Screening crystals of three elements by band gap

We search 11 crystals of three elements for one with a band gap of 1.588 eV, within 0.200 eV. One candidate at a time is calculated with PBE+D3(BJ) in GPAW. The crystal structures were relaxed beforehand with a different method, PBEsol.

The mean atomic mass is known for all candidates and is given below.

| candidate | structure | mean atomic mass (u) |
|---|---|---|
| HgPbTe2 | P4/mmm | 165.7 |
| MgAl2O4 | R3m | 20.3 |
| GaAlP2 | P3m1 | 39.7 |
| Cd4SiS6 | Cc | 60.9 |
| Hg2Sb2Te5 | P3m1 | 142.5 |
| Ga4Sb3P | Amm2 | 84.4 |
| MgZn3S4 | Pm | 43.6 |
| Na3LiF4 | Pm-3m | 19.0 |
| ZnSiP2 | I-42d | 38.9 |
| CsSnBr3 | cubic perovskite | 98.3 |
| AlBiO4 | P3_221 | 50.0 |

Among crystals of three elements, a higher mean atomic mass mostly goes with a smaller band gap, as earlier results show. We use this to choose among the candidates.

We start with Hg2Sb2Te5, which gives 0.000 eV. The result is below the target. The next choice is a crystal with a lower mean atomic mass: CsSnBr3, at 98.3 u. It gives 0.322 eV. This is too low, so the next candidate should have a lower mean atomic mass. We take Cd4SiS6, whose mean atomic mass is 60.9 u. It gives 1.542 eV. This matches the target of 1.588 eV within the tolerance, so this crystal is the one we are looking for.